Finding the biaxial strain in its plane that gives VS2 (single layer) a chosen mean nearest-neighbour distance

What biaxial strain in its plane brings the mean nearest-neighbour distance of VS2 (single layer) to 2.319 Å? We accept anything within 0.001 Å and find it with LDA calculations in VASP. The list of possible settings is short: 0, +0.8, +1.6 and +2.4 %. Nothing outside that list can be run.

The first run is at 0 %, and it gives 2.309 Å. The value so far is too low. We know that stretching a crystal usually moves its atoms apart, so the next setting should be on the side this points to. That is +0.8 %, and it gives 2.314 Å.

A straight line through the two most recent points crosses the target at about +1.60 %. Running at the nearest setting, +1.6 %, gives 2.319 Å. That is within the tolerance of the target, so the search ends here.